For MgZnO2 (R-3m), the biaxial strain in the (0001) plane is changed until the maximum zone-centre phonon frequency without LO shift comes to 556.02 cm⁻¹, within 3.00 cm⁻¹. Method: PBEsol. Program: VASP. Runs are available only at -4.5, -3, -1.5 and 0 %.

At 0 %, the first run gives 534.71 cm⁻¹.
Since the first value was too low and came from an end setting, the search can only move one way. It moves to -1.5 %, which gives 548.98 cm⁻¹.
The last step moved toward the target but stopped short. A run further on, at -4.5 %, gives 578.94 cm⁻¹.
The target lies between the results at -4.5 % and -1.5 %. So the next run is at -3 %, between them. It gives 563.89 cm⁻¹.
Result: no setting found. The target, 556.02 cm⁻¹, sits between the values for the neighbouring settings -3 % and -1.5 %. -1.5 % is nearest with 548.98 cm⁻¹. A linear estimate places 556.02 cm⁻¹ at about -2.2 %.